### Finding the strain along [100] under uniaxial stress at which K2BiSbF12 (Cmmm) attains a chosen band gap

The aim here is to find at which strain along [100] under uniaxial stress the band gap of K2BiSbF12 (Cmmm) comes to 3.078 eV, within 0.008 eV. I answer this with PBEsol calculations in ABINIT. Calculations can be carried out only at the following settings: -1.5, 0, +1.5 and +3 %.

I started the search at 0 %, which gave 3.161 eV. The result is too high, but one point cannot show the direction of change, so I added a run at -1.5 %. This gave 3.075 eV.

With this value inside the tolerance, I stopped the search after two runs in total. From the runs performed, I estimate that exactly 3.078 eV corresponds to about -1.45 %.